# Hf2NiRuSi2 (R-3m): setting density by pressure

This search looks for the pressure at which the density of Hf2NiRuSi2 (R-3m) comes to 9.268 g/cm³, to within 0.020 g/cm³. PET-OMat-S calculations, run in UPET. The grid of settings is fixed at 0, 1.5, 3 and 6 GPa, so every run has to use one of these.

Starting at 0 GPa: 9.103 g/cm³. Current result: too low. Because pressure raises the density, 1.5 GPa is the setting to try next. The run gives 9.207 g/cm³.

Straight-line estimate: 2.4 GPa. Next run at 3 GPa, the nearest available, returns 9.306 g/cm³. 1.5 GPa and 3 GPa are adjacent settings whose results enclose 9.268 g/cm³. Neither is within tolerance, so the search stops without a match. 3 GPa is nearer, at 9.306 g/cm³. By linear interpolation the target would be reached at about 2.4 GPa.